We want to find, among 10 films that contain barium, a crystal with an ionisation energy of 4.291 eV, allowing 0.100 eV either way. The ionisation energy is calculated for one candidate after another with HSE06@PBE in GPAW 26.7.0. Before these calculations, the crystal structures had been relaxed with a different method, PBE.

Before we start, it helps to look at the band gap of each candidate, which is known from earlier calculations.

| candidate | crystal structure | film | band gap (eV) |
|---|---|---|---|
| BaTe(110) | rock salt | 12.5 Å | 1.97 |
| BaSrO2(110) | P4/mmm | 10.9 Å | 3.28 |
| BaSr2CaO4(11-20) | – | 8 Å, Ca at the surface | 3.27 |
| BaCl2(010) | Pnma | 4.7 Å | 7.09 |
| BaPbSeS(11-20) | R3m | 4.5 Å | 3.07 |
| BaCdSbF(100) | P4/nmm | 4.6 Å | 1.20 |
| Ba2AgSb(110) | Heusler | 14.8 Å | 0.59 |
| BaSeS(010) | Cc | 9.9 Å | 2.24 |
| BaSe(110) | rock salt | 14.1 Å | 2.56 |
| BaCaCl4(110) | – | 10 Å, Ca at the surface | 5.65 |

For films that contain barium, earlier results suggest that a larger band gap usually goes with a higher ionisation energy. This helps us decide which candidate to try. To begin, we take BaCaCl4(110), which gives 7.549 eV. To bring the value down toward the target, we try BaSeS(010), with a smaller band gap of 2.24 eV. The result is 4.993 eV. If the band gap and the result were linked by a straight line, the target would sit at about 1.30 eV. We choose BaCdSbF(100), whose band gap of 1.20 eV is closest, and get 4.010 eV. A linear estimate from the last two results suggests a band gap of about 1.50 eV. Among the crystals still left, BaTe(110) is nearest, at 1.97 eV. Its result is 4.330 eV. This is within the tolerance of the target, so this crystal is the one we were looking for.